Target: a maximum zone-centre phonon frequency without LO shift of 209 cm⁻¹ for LaNi2 (cubic Laves), within 2 cm⁻¹. Setting varied: biaxial strain in the (001) plane. Each run is calculated with PBE in the unnamed code. Calculations can be performed at -4.5, -3, -1.5 and 0 % only.

A first calculation at -4.5 % gives 248 cm⁻¹.

With the first run at an end of the range and its value too high, only one direction is left to explore. The workflow continues with -1.5 %: 218 cm⁻¹.

A straight line through the last two runs reaches the target at about -0.6 %. The nearest available setting is 0 %, which gives 209 cm⁻¹.

This value is close enough to the target, and the search stops here.